The question is at which share of N replaced by C the Poisson's ratio of HfN (rock salt) reaches 0.23, within 0.01. Calculations with PBE in the unnamed code provide the answer. Calculations are available only at 0, 25, 50 and 100 %, so the search is confined to these settings.

The value obtained at 50 %, the starting point, is 0.20. To learn how the value responds, a second run at 100 % follows the first, too low, result. It gives 0.19.

The previous step went the wrong way, so the setting was moved in the opposite direction, to 25 %, where the value is 0.23. That result falls within the tolerance, which brought the search to an end.